Using PET-OMat-S in UPET, we search for the biaxial strain in the (001) plane at which the density of PdTe (rock salt) equals 8.886 g/cm³ within 0.010 g/cm³. You can only run the calculation at the following settings: 0, +0.5, +1 and +1.5 %.

The first run, at +1 %, gives 8.748 g/cm³. The current value is too low. We know that stretching a crystal usually lowers its density. That points to 0 % as the next setting, and it gives 8.886 g/cm³. The result is within the tolerance, and the search is finished after two runs.